This section searches 9 crystals of the Cu3Au type that contain iridium for one with a longitudinal speed of sound of 5.00 km/s, within 0.02 km/s, calculating one candidate at a time with SevenNet-l3i5 in SevenNet. From earlier calculations, the volume per atom of every candidate is already known, as listed below.

```json
[
  {"candidate": "FeIr3", "volume per atom (Å³)": 13.8},
  {"candidate": "VIr3", "volume per atom (Å³)": 14.2},
  {"candidate": "Ir3Si", "volume per atom (Å³)": 14.0},
  {"candidate": "Ni3Ir", "volume per atom (Å³)": 11.6},
  {"candidate": "NbIr3", "volume per atom (Å³)": 15.2},
  {"candidate": "NiIr3", "volume per atom (Å³)": 13.6},
  {"candidate": "TaIr3", "volume per atom (Å³)": 15.2},
  {"candidate": "ZrIr3", "volume per atom (Å³)": 15.8},
  {"candidate": "Pd3Ir", "volume per atom (Å³)": 15.2}
]
```

Guiding the choice is a trend seen in earlier results for crystals of the Cu3Au type that contain iridium: a larger volume per atom mostly goes with a lower longitudinal speed of sound. The first candidate is Ni3Ir, with a longitudinal speed of sound of 5.39 km/s. With the value above the target, FeIr3 is tried next for its larger volume per atom of 13.8 Å³. The result is 4.99 km/s. Since the result falls within the tolerance of the target, this crystal is the answer and the search ends.